At what pressure does the volume per atom of CdO (CsCl type) come to 11.87 Å³, within 0.04 Å³? Calculations with PBEsol in VASP answer this. The available settings are limited to 0, 3, 6 and 12 GPa.

The first run, at 0 GPa, gives 12.08 Å³.

Our current value is too high, and pressure lowers the volume per atom. The search therefore moves to 3 GPa, which gives 11.85 Å³.

That is within the tolerance, so the search ends here.